**The lattice parameter a of AlIn2SbAs2 (P3m1) as a function of pressure**

Calculations with LDA in CP2K serve to find the pressure that brings the lattice parameter a of AlIn2SbAs2 (P3m1) to 4.2283 Å, to within 0.0030 Å. Calculations are available only at 0, 1, 2 and 3 GPa, so the answer must be chosen from these settings.

The first run, at 0 GPa, gives 4.2751 Å. Because pressure usually shortens the lattice parameters, a value that is too high calls for a move to 1 GPa. That setting gives 4.2499 Å. A straight line through the two latest results gives about 1.9 GPa for the target. The nearest available setting, 2 GPa, yields 4.2267 Å. This agrees with the target of 4.2283 Å within the tolerance, so the search ends after three runs.